The aim is to find the biaxial strain in the (0001) plane at which BaRuO3 (P6_3/mmc) has a volume per atom of 13.517 Å³, to within 0.030 Å³. The runs use PBEsol in the unnamed code. The available settings are 0, +1, +2 and +3 %, and no others.

Run one is at 0 % and yields 13.164 Å³. The value so far is too low. Since stretching a crystal usually gives it more volume, the next setting to try is +1 %. It gives 13.345 Å³. Going by a straight line through the last two results, the target should be near +2.0 %. At +2 %, the nearest setting, we get 13.532 Å³. This meets the target, and we stop.